Using SIESTA with LDA, we search for the thickness of a film with (110) faces at which FeNi (P4/mmm) has a net spin moment per atom of 1.628 μB, to within 0.007 μB. Runs can be done at 3.5, 5.2, 7 and 8.7 Å, but not at any setting in between or beyond.

A first calculation at 5.2 Å yields 1.684 μB.

That is too high, and one run does not show which way to go, so a second run is made at 7 Å. It gives 1.646 μB.

The direction was right, but the step fell short. Continuing to 8.7 Å gives 1.624 μB.

That is close enough to the target of 1.628 μB, so the search ends after three runs.